Goal: an electron affinity of 4.5 eV, within 0.1 eV, among 10 films that contain oxygen. Method: PBE in GPAW, applied to one candidate after another. The mean nearest-neighbour distance of every candidate is known from earlier calculations. Here they are.

```json
[
  {"candidate": "K2O(0001)", "crystal structure": "P-3", "film": "9.1 Å", "mean nearest-neighbour distance (Å)": 2.6295},
  {"candidate": "Mg4CdO5(010)", "crystal structure": "Immm", "film": "6.6 Å", "mean nearest-neighbour distance (Å)": 2.1465},
  {"candidate": "ZrO2(100)", "crystal structure": "P4_2/nmc", "film": "5.4 Å", "mean nearest-neighbour distance (Å)": 2.0568},
  {"candidate": "GeO2(0001)", "crystal structure": "P3_121", "film": "7.7 Å", "mean nearest-neighbour distance (Å)": 1.7839},
  {"candidate": "YBiO3(11-20)", "crystal structure": "P3m1", "film": "5.6 Å", "mean nearest-neighbour distance (Å)": 2.1493},
  {"candidate": "SrTiO3(100)", "crystal structure": "I4/mcm", "film": "5.6 Å", "mean nearest-neighbour distance (Å)": 1.9780},
  {"candidate": "Cd2SnO4(010)", "crystal structure": "Pbam", "film": "10.1 Å", "mean nearest-neighbour distance (Å)": 2.1183},
  {"candidate": "MgZn2CdO4(11-20)", "crystal structure": "P3m1", "film": "6.7 Å", "mean nearest-neighbour distance (Å)": 1.9554},
  {"candidate": "Na6PbO5(100)", "crystal structure": "I4mm", "film": "11.7 Å", "mean nearest-neighbour distance (Å)": 2.2229},
  {"candidate": "Ta2O5(010)", "crystal structure": "Pmmn", "film": "13.1 Å", "mean nearest-neighbour distance (Å)": 1.9302}
]
```

We know something from earlier results. In films that contain oxygen, the electron affinity is mostly smaller when the mean nearest-neighbour distance is larger. The search uses this.

The search begins with Na6PbO5(100), which gives 3.5 eV. The result is too low. ZrO2(100) has a smaller mean nearest-neighbour distance, namely 2.0568 Å. It comes out at 2.3 eV. The result for ZrO2(100) moved away from the target, against the rule of thumb. So the mean nearest-neighbour distance is not all that counts. The search continues. We are below the target. We pick a crystal with a smaller mean nearest-neighbour distance. That is GeO2(0001), with 1.7839 Å, and it gives 5.7 eV. Drawing a straight line through the last two results gives about 1.8802 Å for the mean nearest-neighbour distance. Of those left, Ta2O5(010) (1.9302 Å) is nearest: 4.5 eV. This is the crystal we wanted. No further candidates are needed.